# Finding the strain along [100] under uniaxial stress that gives TaW2Mo3 (Pm) a chosen volume per atom

This example asks at which strain along [100] under uniaxial stress the volume per atom of TaW2Mo3 (Pm) equals 16.158 Å³, to within 0.010 Å³. We answer it by calculations in UPET 0.3.1 with PET-MAD-S 1.6. Calculations are available only at the following settings: -1.5, -0.75, 0, +0.75 and +1.5 %.

At −0.75 %, the first calculation gives 16.102 Å³. The value so far is too low. Since stretching a crystal usually gives it more volume, the next setting should lie on the side this indicates, so we try +0.75 %. It gives 16.207 Å³. Taking the last two runs and joining them with a straight line, we expect the target at roughly +0.05 %. The closest available setting, 0 %, gives 16.156 Å³. At 0 % we obtain 16.156 Å³, which meets the target. In total the search needed three runs.